To find which of 12 crystals of two elements reaches a mean nearest-neighbour distance of 2.7483 Å, to within 0.0400 Å, the candidates go through r2SCAN calculations in VASP one at a time.

The following table lists the known mean atomic mass of each candidate.

```
candidate	mean atomic mass (u)
PbC5 (P3m1)	44.54
B6Bi (R-3m)	39.12
AsTe (zinc blende)	101.26
Fe3C (Pnma)	44.89
NbZn3 (Cu3Au type)	72.26
Ni3S2 (R32)	48.04
La3Rh2 (R-3)	124.51
Fe9Ni (P-6m2)	56.13
LuB2 (P6/mmm)	65.53
SiC (R3m)	20.05
SnF3 (Fm-3m)	43.93
Mg3Zn (P6_3/mmc)	34.57
```

The search is guided by earlier results for crystals of two elements, in which a higher mean atomic mass usually came with a larger mean nearest-neighbour distance.

For PbC5, the first candidate, the result is 1.6884 Å. The value is below the target, so the next choice is AsTe, with a higher mean atomic mass of 101.26 u, and it gives 2.8517 Å. Since the result is too high, the search turns to NbZn3, whose mean atomic mass is lower at 72.26 u. Its result is 2.7652 Å. The value lies within the tolerance, which makes this crystal the answer to the search.